Here's the question. We have 10 films with (11-20) faces that contain bismuth. Which one has a surface energy of 0.524 J/m², within 0.030 J/m²? We calculate the surface energy with r2SCAN in the unnamed plane-wave code, one candidate at a time. Earlier calculations gave the mean nearest-neighbour distance for every candidate. The table lists them.

<table>
<tr><th>candidate</th><th>crystal structure</th><th>film</th><th>mean nearest-neighbour distance (Å)</th></tr>
<tr><td>Sc2BiP(11-20)</td><td>P6_3/mmc</td><td>5.7 Å</td><td>2.649</td></tr>
<tr><td>AgPtBi2(11-20)</td><td>P-3m1</td><td>8.9 Å</td><td>2.781</td></tr>
<tr><td>Li2NbBiO6(11-20)</td><td>R-3</td><td>7.8 Å</td><td>1.933</td></tr>
<tr><td>NiBi(11-20)</td><td>NiAs type</td><td>10.3 Å</td><td>2.607</td></tr>
<tr><td>CuBi(11-20)</td><td>NiAs type</td><td>11.1 Å</td><td>2.658</td></tr>
<tr><td>AgSnBi(11-20)</td><td>R-3m</td><td>9.0 Å</td><td>2.836</td></tr>
<tr><td>InBiO3(11-20)</td><td>R3c</td><td>11.7 Å</td><td>2.122</td></tr>
<tr><td>NaBiS2(11-20)</td><td>R-3m</td><td>12.2 Å</td><td>2.655</td></tr>
<tr><td>GaBiTeO6(11-20)</td><td>P312</td><td>7.8 Å</td><td>1.924</td></tr>
<tr><td>NaBiO3(11-20)</td><td>R-3</td><td>5.6 Å</td><td>2.083</td></tr>
</table>

In films with (11-20) faces that contain bismuth, earlier results link the two the other way round. A larger mean nearest-neighbour distance mostly means a lower surface energy. We let that steer the choice.

1. We start with GaBiTeO6(11-20). Its surface energy comes out at 1.188 J/m².
2. The value is too high, so we move to a larger mean nearest-neighbour distance. We take AgPtBi2(11-20) (2.781 Å) and get 0.670 J/m².
3. That's above the target. We go for a larger mean nearest-neighbour distance: AgSnBi(11-20), with 2.836 Å. Result: 0.526 J/m².

That is within the tolerance of the target. So we have found it, after three runs.